The search looked for a change in volume per atom of 1.59 %, within 0.10 %, among 13 point defects in crystals that contain sulfur. Each candidate was calculated in turn in VASP at the rev-vdW-DF2 level.

Values of distance to the site's neighbours from earlier calculations were available for all candidates and are given below.

| candidate | crystal structure | defect | mean distance to neighbours (Å) |
|---|---|---|---|
| WMoTe2S2 | P-6m2 | P-doped, cell of 24 atoms | 2.44 |
| SbSI | Pnma | Se-doped, cell of 24 atoms | 2.79 |
| Mo2TeSe2S | P3m1 | 12.5% Br | 2.67 |
| GaIn3Se2S2 | Pm | 12.5% Br | 2.83 |
| WS2 | P6_3/mmc | 25% Al | 2.37 |
| WMoSeS3 | R3m | Sb-doped, −1.5% biaxial strain in the (0001) plane, cell of 24 atoms | 2.80 |
| Ge4Se3S | Pm | 12.5% Sb | 2.81 |
| GeSnS4 | P-3m1 | P-doped, cell of 24 atoms | 2.44 |
| Ga4TeSe2S | P3m1 | Sb-doped, cell of 32 atoms | 2.61 |
| TiSnSe2S2 | P3m1 | As-doped, cell of 24 atoms | 2.69 |
| HfSnS4 | P3m1 | Sc-doped, cell of 24 atoms | 2.57 |
| HfPtTe2S2 | Pm | P-doped, cell of 24 atoms | 2.50 |
| HgPbS2 | R3m | 7.14% As | 2.64 |

The search was guided by a trend seen earlier for point defects in crystals that contain sulfur: where the distance to the site's neighbours was larger, the change in volume per atom was mostly larger as well.

1. The first candidate was Sc-doped HfSnS4, whose change in volume per atom came out as −1.60 %.
2. A candidate with a larger distance to the site's neighbours was needed because the result was too low. Ge4Se3S with 12.5% Sb, with 2.81 Å, gave 1.55 %.

The search ended here, since this was the crystal that had been sought.